Using PET-OMat-S in UPET 0.3.1, we calculated the elastic constant C11 of one candidate at a time, looking among 15 crystals that contain phosphorus for a value of 89.39 GPa within 3.00 GPa. From earlier calculations, the volume per atom was available for all candidates, as shown here.

```
candidate    structure  volume per atom (Å³)
AlInAsP           P3m1                 24.92
Al6AsP5           P3m1                 21.30
AlIn2SbP2         I4mm                 23.68
TiWPS            P-6m2                 15.77
AlGa2AsP2         P3m1                 21.77
Al4In2As3P3       P3m1                 23.96
Cd3Cu3P4         P-42m                 19.68
Al4In2As5P        P3m1                 20.00
Al2BiP            P3m1                 26.59
Mg4SiSn3P8        P3m1                 24.67
Cr3PO7             R3m                 12.00
Li3P          P6_3/mmc                 14.61
GdTaP2Cl2         R-3m                 22.16
Ti2AlNi2P          R3m                 14.69
Al4AsP2N           R3m                 18.74
```

The choice was guided by earlier results for crystals that contain phosphorus: among them, a larger volume per atom mostly came with a lower elastic constant C11. The first candidate was Cd3Cu3P4, whose elastic constant C11 came out as 103.52 GPa. Since the last result was too high, a candidate with a larger volume per atom was taken. For Al6AsP5 (21.30 Å³), 144.64 GPa was obtained. The rule of thumb failed for Al6AsP5, whose result moved away from the target. Since volume per atom evidently did not settle the matter alone, we carried on. Being too high, the result led to the choice of Al2BiP, a crystal with a larger volume per atom of 26.59 Å³, which yielded 88.16 GPa. With the value inside the tolerance around the target of 89.39 GPa, this crystal was the answer, found after three runs.